I looked for the biaxial strain in the (0001) plane at which the band gap of GeSiC2 (R3m) hits 1.957 eV (tolerance 0.020 eV), using PBE0@PBE in GPAW 26.7.0. The structures were relaxed with PBEsol beforehand. Runs are only available at 0, +0.8, +1.6 and +2.4 %.

At 0 % the result is 1.654 eV. +0.8 % comes next, because the first run sat at the limit of the settings and fell short, leaving only one side. It gives 1.764 eV.

A linear estimate from the last two runs points to about +2.20 %, so I ran the nearest setting, +2.4 %: 1.958 eV. That is close enough, so the search stops after three runs.